Question: which of the 12 crystals of space group R3 reaches a formation energy of -2.20 eV/atom, within 0.08 eV/atom? It is answered by calculating one candidate at a time with PBEsol in VASP.

Known mean nearest-neighbour distances of the candidates, from earlier calculations, are listed below.

```
candidate   mean nearest-neighbour distance (Å)
ScAl2InS6                                2.4358
Zr3Sn3N8                                 2.0510
TiZn2SiO6                                1.8468
Gd2AlGaO6                                2.0009
Ca2VBO6                                  1.6928
V3MoO6                                   1.9488
TiRu2PbO6                                2.0171
TiFe2PbO6                                1.9820
MnFe2BiO6                                1.9668
MgHgGeSnO6                               1.9814
Pt3Se4S2                                 2.4511
In2GeSnO6                                2.0044
```

Guide for the choice: in earlier results for crystals of space group R3, the formation energy is mostly higher where the mean nearest-neighbour distance is larger.

The first candidate is ScAl2InS6, with a formation energy of -1.15 eV/atom.

Above the target: a smaller mean nearest-neighbour distance is needed, and Zr3Sn3N8, at 2.0510 Å, gives -0.62 eV/atom.

Contrary to expectation, the value for Zr3Sn3N8 lies further from the target. Clearly more than mean nearest-neighbour distance matters, so the search goes on. Since the value is too high, the search moves to a smaller mean nearest-neighbour distance. The choice is Ca2VBO6 (1.6928 Å), which gives -2.69 eV/atom.

The straight line through the last two points meets the target at a mean nearest-neighbour distance near 1.7776 Å. The candidate closest to this is TiZn2SiO6 (1.8468 Å): -2.34 eV/atom.

Drawing a straight line through the last two results gives a mean nearest-neighbour distance of about 1.9084 Å for the target. Next, then, is V3MoO6 (1.9488 Å), with -2.23 eV/atom.

Here the crystal meets the target of -2.20 eV/atom, and no further candidates need checking.